Which strain along [001] under uniaxial stress brings Hf3SnO8 (Amm2) to the target mean nearest-neighbour distance?

We want the strain along [001] under uniaxial stress that brings the mean nearest-neighbour distance of Hf3SnO8 (Amm2) to 2.052 Å, allowing 0.001 Å either way. Calculations with PET-OMat-S in UPET settle this. We can only run the calculation at -1.5, -0.75, 0, +0.75 and +1.5 %.

Our first run is at +0.75 % and gives 2.045 Å. The value is too low. With a single run we cannot yet tell the direction, so the next run is at +1.5 %, which gives 2.043 Å. A straight line through the last two runs reaches the target at about -1.88 %. The nearest available setting is -1.5 %, which gives 2.052 Å. That is inside the tolerance for a target of 2.052 Å, so we stop after three runs.